Hf4C3N (Pm-3m): setting the mean nearest-neighbour distance through the choice of biaxial strain in the (001) plane

To find the biaxial strain in the (001) plane at which Hf4C3N (Pm-3m) has a mean nearest-neighbour distance of 2.273 Å (within 0.003 Å), I ran a series of CHGNet 0.3.0 calculations in the chgnet package. Runs are possible at 0, +0.8, +1.6 and +2.4 % and at no other settings.

At 0 %, the calculation gives 2.310 Å. Since the starting point was an extreme setting and the result was too high, the search can only move in one direction. The next candidate is +1.6 %, and it yields 2.272 Å. With the result inside the tolerance, the search stops at this point.